This search covers 10 crystals that contain indium. The goal is a formation energy of -0.361 eV/atom, within 0.020 eV/atom. Candidates are calculated one at a time with PET-OMAD-S in UPET.

The table below lists the mean nearest-neighbour distance of each candidate from earlier calculations.

| candidate | mean nearest-neighbour distance (Å) |
|---|---|
| CuInS2 (I-42d) | 2.33 |
| In2SbAs (P3m1) | 2.69 |
| Al2In6Sb7As (Cm) | 2.68 |
| GaIn4As4P (I-4m2) | 2.56 |
| Ga2In2SbP3 (Cmm2) | 2.46 |
| Ga2In3As3P2 (R3m) | 2.49 |
| In6As (R-3m) | 2.67 |
| Ga2InBi3 (P-3m1) | 3.03 |
| Ga3InSb4 (P-43m) | 2.68 |
| Ga2In4As3P3 (P3m1) | 2.48 |

Among crystals that contain indium, a larger mean nearest-neighbour distance mostly goes with a higher formation energy. This is known from earlier results. It guides the choice of candidates. The first calculation is for Ga2InBi3. It gives 0.093 eV/atom. The result is above the target. The next candidate should have a smaller mean nearest-neighbour distance. We take Ga2In2SbP3, whose mean nearest-neighbour distance is 2.46 Å. It gives -0.190 eV/atom. The last result is too high. We therefore try CuInS2, whose mean nearest-neighbour distance of 2.33 Å is smaller. This gives -0.510 eV/atom. The search ends here without a match. Based on the results so far and the rule that guided the search, the wanted crystal should have a mean nearest-neighbour distance between 2.33 Å and 2.46 Å. None of the untried candidates has a mean nearest-neighbour distance in that range. The closest result was that of CuInS2, with -0.510 eV/atom. The search took three runs in total.